The task is to find which of 11 crystals of space group I-4m2 has a minimum direct gap of 0.55 eV, within 0.05 eV. We shall calculate the minimum direct gap with revTPSS in VASP 6.6.1, taking one candidate after another.

For every candidate we already know the mean atomic mass, as shown in the following table.

| candidate | mean atomic mass (u) |
|---|---|
| AlIn4P5 | 64 |
| Ga2CuPS2 | 50 |
| GaIn2As2P | 80 |
| AlIn2N3 | 50 |
| SiGe4 | 64 |
| Al2InAsP2 | 51 |
| SiGe5 | 65 |
| AlIn2P3 | 58 |
| AlIn2As3 | 80 |
| AlIn4Sb5 | 110 |
| AlB2PN2 | 18 |

Among crystals of space group I-4m2, a higher mean atomic mass has mostly gone with a smaller minimum direct gap in earlier results, and this helps us decide what to try next.

The first candidate is GaIn2As2P. Its minimum direct gap comes out as 0.18 eV.

Too low. Following the rule of thumb, we move to a lower mean atomic mass and try SiGe5 (65 u), which gives 0.50 eV.

This is within the tolerance, so this crystal is the one we were looking for.